The biaxial strain in the (010) plane at which the density of WMoTe3S (Imm2) reaches 8.424 g/cm³, within 0.020 g/cm³, is sought by calculations with rev-vdW-DF2 in Quantum ESPRESSO 7.5. Runs are restricted to -3, -2, -1 and 0 %.

A value of 8.076 g/cm³ results from the initial run at 0 %. The value obtained so far is too low. Since stretching a crystal usually lowers its density, -2 % was run next, and 8.312 g/cm³ was obtained. The last two runs, joined by a straight line, point to about -2.9 %. The nearest setting that can be used is -3 %, where 8.434 g/cm³ is found. The tolerance is met, and the search is concluded after three runs.

All runs are reported below in the sequence in which they were performed.

```json
[
  {"strain (%)": 0, "density (g/cm³)": 8.076},
  {"strain (%)": -2, "density (g/cm³)": 8.312},
  {"strain (%)": -3, "density (g/cm³)": 8.434}
]
```